Using CP2K with PBE+D4, we calculate the band gap of 12 crystals that contain gallium one at a time, until one reaches 0.57 eV within 0.07 eV. Before these calculations, the structures were relaxed with a different method, PBE.

We already know the mean atomic mass of each crystal, and the table gives these values.

```
candidate           mean atomic mass (u)
GaCuSeS (Cc)                        61.1
Ga3AsP2 (P4mm)                      57.7
BaGaCuP2 (I-4m2)                    66.5
Al2Ga5InN8 (Cm)                     39.3
Ga3As2P (Imm2)                      65.0
AlGa2InO6 (R3)                      37.7
AlGa2As3 (P3m1)                     65.2
Ga4SbAs2P (Pmm2)                    72.7
GaCuO2 (P6_3/mmc)                   41.3
AlGa6InSb8 (F-43m)                  95.9
InGaZnO4 (R3m)                      44.8
Ga2S3 (Cc)                          47.1
```

For crystals that contain gallium, earlier results suggest a simple trend: the mean atomic mass and the band gap tend to move in opposite directions, so a higher mean atomic mass mostly means a smaller band gap. We let this trend guide the search.

1. Our starting candidate is Ga2S3. Its band gap turns out to be 1.64 eV.
2. Since the value is too high, the next candidate should have a higher mean atomic mass. We take Ga4SbAs2P, with 72.7 u, which gives 0.00 eV.
3. The last two results give a linear estimate. The target should lie at a mean atomic mass of about 63.8 u. Among those left, Ga3As2P is closest at 65.0 u. It yields 0.53 eV.

This crystal is the one we were looking for, so the search ends here.